# Screening crystals of space group P6_3mc that contain carbon for a specified minimum optical phonon frequency

Using PET-OMat-S+D3(BJ) in UPET, we calculate the minimum optical phonon frequency of 10 crystals of space group P6_3mc that contain carbon one after the other until one reaches 120.59 cm⁻¹ within 2.00 cm⁻¹. Earlier calculations give the volume per atom of each candidate, as the following table lists.

| candidate | volume per atom (Å³) |
|---|---|
| SiPbC2 | 14.05 |
| GeSiC2 | 11.08 |
| TiGeC2 | 12.57 |
| TaGaC2 | 13.48 |
| SiSnC2 | 13.08 |
| VInC2 | 13.79 |
| NbInC2 | 15.36 |
| VGaC2 | 11.96 |
| TaInC2 | 15.27 |
| NbGaC2 | 13.51 |

The choice of the next candidate follows a trend seen in earlier results for crystals of space group P6_3mc that contain carbon: a larger volume per atom mostly comes with a lower minimum optical phonon frequency. The first candidate is NbGaC2, and its minimum optical phonon frequency comes out as 67.34 cm⁻¹. We are below the target and move to GeSiC2, whose volume per atom of 11.08 Å³ is smaller. This gives 121.47 cm⁻¹. Here the result agrees with the target of 120.59 cm⁻¹, which identifies this crystal as the one sought.